Which of 12 point defects in crystals that contain sulfur has a maximum gap near the Fermi level of 1.128 eV, within 0.040 eV? To find out, I calculated the maximum gap near the Fermi level for one candidate at a time. I used r2SCAN+D3(BJ) in the unnamed plane-wave code. For each candidate, the change in volume per atom is already known from earlier work. The table shows these values.

| candidate | crystal structure | defect | change in volume (%) |
|---|---|---|---|
| InSbTe2S | R3m | Br-doped, cell of 35 atoms | 3.02 |
| GaCuHg2S4 | I-4 | 25% Ag | −1.54 |
| Bi3Te2S | P-3m1 | P-doped, cell of 36 atoms | −0.69 |
| Cu2GeSe2S | Cmc2_1 | P-doped, cell of 36 atoms | −0.24 |
| ZrSO | P4/nmm | Lu-doped, cell of 24 atoms | 1.15 |
| ZnS | P6_3mc | Cl-doped, cell of 36 atoms | 2.16 |
| Al3Ga5Se4S4 | P3m1 | P-doped, cell of 48 atoms | −0.31 |
| HfSn3SeS7 | R3m | Sb-doped, cell of 48 atoms | 0.11 |
| Sb2AsS2 | C2/m | Al-doped, cell of 30 atoms | −0.63 |
| Ga2TeS2 | I4_1md | Bi-doped, cell of 40 atoms | 0.15 |
| In8TeSe6S | Cm | 6.25% Zn | −1.97 |
| Ga4Te3S | Cm | Zn-doped, cell of 32 atoms | −1.33 |

The choice of candidate follows earlier results. For point defects in crystals that contain sulfur, the change in volume per atom and the maximum gap near the Fermi level mostly rise together.

I started with P-doped Bi3Te2S. The calculation gives 0.210 eV.

The result falls short of the target. The next crystal needs a larger change in volume per atom. Lu-doped ZrSO fits this with 1.15 %. Its result is 1.387 eV.

The value lies above the target. A crystal with a smaller change in volume per atom is therefore next. This is Sb-doped HfSn3SeS7, at 0.11 %. The result is 0.479 eV.

This is too low. The next choice is Bi-doped Ga2TeS2, which has a larger change in volume per atom of 0.15 %. Its result is 1.146 eV.

This crystal meets the target. No further candidates need to be checked.